## Finding a given formation energy among crystals of space group Pm

The question is which of 13 crystals of space group Pm has a formation energy of -1.42 eV/atom, within 0.07 eV/atom. The formation energy is calculated with rVV10 in the unnamed code, one candidate at a time. Earlier calculations already give the mean nearest-neighbour distance of every candidate. They are listed below.

<table>
<tr><th>candidate</th><th>mean nearest-neighbour distance (Å)</th></tr>
<tr><td>Sn4TeSeSO</td><td>2.573</td></tr>
<tr><td>Pb4TeSeSO</td><td>2.681</td></tr>
<tr><td>Ga2Bi2Te3S3</td><td>2.712</td></tr>
<tr><td>Hg6Sn2Te3Se5</td><td>2.909</td></tr>
<tr><td>Nb2S3O</td><td>2.293</td></tr>
<tr><td>CrMo3O12</td><td>1.747</td></tr>
<tr><td>Ge4SeS3</td><td>2.499</td></tr>
<tr><td>BiSbAs2O8</td><td>1.792</td></tr>
<tr><td>CdSn5S6</td><td>2.679</td></tr>
<tr><td>Nb2SO3</td><td>2.134</td></tr>
<tr><td>Bi4Te2Se3S</td><td>2.954</td></tr>
<tr><td>CdSn5O6</td><td>2.163</td></tr>
<tr><td>In2Bi2Te5S</td><td>2.934</td></tr>
</table>

In earlier results for crystals of space group Pm, the formation energy was mostly higher where the mean nearest-neighbour distance was larger. I took this as the guide for the search. The first candidate is Hg6Sn2Te3Se5, with a formation energy of -0.14 eV/atom. That is too high, so the next candidate has a smaller mean nearest-neighbour distance: Nb2SO3, at 2.134 Å. It gives -2.05 eV/atom. A linear estimate through the last two results puts the mean nearest-neighbour distance at about 2.390 Å. The nearest remaining crystal, Nb2S3O at 2.293 Å, gives -1.46 eV/atom. This is the crystal I was looking for, so the search ends here.